# Finding the biaxial strain in the (001) plane at which BaSr3O4 (Pm-3m) reaches a target in-plane stress

The aim is to find the biaxial strain in the (001) plane at which the in-plane stress of BaSr3O4 (Pm-3m) equals -4.5 GPa to within 0.4 GPa. I use optB88-vdW calculations carried out with SIESTA 5.4.2. Calculations were feasible at -2, -1, +1 and +2 % and at no other setting.

The initial run at +1 % gives a value of 1.7 GPa. At this point my result was too high. It is known that more stretching needs more tensile stress, so the next setting I chose was -1 %, and it yielded -2.1 GPa. The last two runs, joined by a straight line, put the target at roughly -2.3 %. At -2 %, the nearest available setting, I find -4.3 GPa. This matches the target of -4.5 GPa within the tolerance, so I stopped the search after three runs.